Among 15 crystals that contain aluminium, one was sought with an effective hole mass of 2.74 mₑ, within 0.10 mₑ. The r2SCAN calculations, run in VASP, took one candidate at a time.

For each candidate, the minimum direct gap was known from previous calculations. These values are collected in the following table.

| candidate | minimum direct gap (eV) |
|---|---|
| Al4Ga2AsP5 (Cm) | 1.978 |
| YAlN2 (P3m1) | 2.937 |
| HfAlAu (half-Heusler) | 0.993 |
| AlPO4 (I-4) | 6.488 |
| YScAl2N4 (Cm) | 2.192 |
| AlAs (wurtzite) | 2.291 |
| Ca2TaAlO6 (P4/mmm) | 2.656 |
| AlIn3N4 (P3m1) | 0.600 |
| AlGa3S6 (R3) | 1.771 |
| Al2GaSb2As (Imm2) | 0.924 |
| Al2SbP (P-4m2) | 0.943 |
| Al3B4N7 (R3m) | 4.665 |
| TaNbAl2O8 (Cm) | 4.333 |
| Al3InSb3As (Cm) | 0.720 |
| MgAl2N2F2 (F-43m) | 1.585 |

For crystals that contain aluminium, earlier results suggested that a larger minimum direct gap usually meant a larger effective hole mass, so the search followed that lead.

1. The search began with HfAlAu, which gave 0.94 mₑ.
2. Too low, and the search moved to a larger minimum direct gap, choosing TaNbAl2O8 (4.333 eV), which gave 2.78 mₑ.

With that result, the search had found its crystal after two runs.